## Finding the strain along [110] under uniaxial stress at which Ni (fcc) has the desired density

For Ni (fcc), the strain along [110] under uniaxial stress is sought at which the density equals 9.408 g/cm³ to within 0.005 g/cm³. The calculations use PBEsol in the unnamed code. The available settings are limited to -2.25, -1.5, -0.75 and 0 %, and no runs can be made at other values.

The search begins at -2.25 %, with a result of 9.474 g/cm³. As stretching a crystal usually lowers its density, and the present result is too high, the setting -1.5 % lies on the appropriate side. Its run gives 9.440 g/cm³. A linear estimate through the two latest runs gives about -0.79 %. The run at the nearest setting, -0.75 %, yields 9.407 g/cm³. The target is 9.408 g/cm³, and this result falls within the tolerance. The search ends after three runs.